**WSe2 (P6_3/mmc): pressure required for a specified maximum zone-centre phonon frequency without LO shift**

This search looks for the pressure that brings the maximum zone-centre phonon frequency without LO shift of WSe2 (P6_3/mmc) to 314.46 cm⁻¹, to within 0.60 cm⁻¹, using LDA calculations in SIESTA. Calculations can be performed at 0, 2, 4 and 6 GPa only.

The search starts at 0 GPa, where the result is 305.69 cm⁻¹.

With the first run at an end of the range and its value too low, only one direction is left to explore. The workflow continues with 2 GPa: 310.03 cm⁻¹.

Drawing a straight line through the last two results puts the target near 4.0 GPa. The next run uses 4 GPa and gives 314.46 cm⁻¹.

The target of 314.46 cm⁻¹ is met within the tolerance after three runs.